For Hf4CN3 (Cmmm), the biaxial strain in the (100) plane required for a density of 13.2 g/cm³ within 0.1 g/cm³ is located by successive PBEsol runs in VASP 6.6.1. Calculations are available only at the following settings: 0, +1, +2 and +3 %.

Starting at 0 %, the calculation returns 13.8 g/cm³. The current value is too high. Since stretching a crystal usually lowers its density, the next run uses +2 % and gives 13.4 g/cm³. A linear fit to the two most recent results places the target near +3.0 %. At +3 %, the nearest setting available, the result is 13.2 g/cm³. The target of 13.2 g/cm³ is thus reached within tolerance after three runs.